Which biaxial strain in the (001) plane yields a band gap of 5.83 eV (within 0.04 eV) for ZrO2 (P4_2/nmc)? We answer with HSE06@PBE calculations in GPAW 26.7.0. We take the crystal structures from an earlier relaxation with PBEsol. The set of possible settings consists of 0, +1.2, +2.4 and +3.6 % and nothing in between.

At +2.4 %, the first calculation yields 5.59 eV.
Since the value is too low and the direction unknown, we add a run at +3.6 %. It returns 5.35 eV.
Through the last two results, a straight line hits the target near +1.2 %. At +1.2 %, the nearest setting we can use, we get 5.84 eV.
The result meets the target 5.83 eV within the tolerance, and we stop here after three runs.